We want to find the pressure at which Sr2NbRuO6 (P4/mmm) has a lattice parameter a of 5.6726 Å, to within 0.0020 Å, using MACE-MPA-0 in MACE 0.3.16. Because runs can only be done at 0, 1.5, 3 and 4.5 GPa, the question has to be settled at one of these settings.

The first run, at 4.5 GPa, gives 5.6412 Å.

Our current value is too low. Physics points the way here: pressure usually shortens the lattice parameters. Following that, we moved to 3 GPa and obtained 5.6570 Å.

Fitting a straight line through the two most recent results gives about 1.5 GPa, and the nearest setting, 1.5 GPa, yields 5.6735 Å.

With that, the result sits within the tolerance of the target, and the search closes after three runs.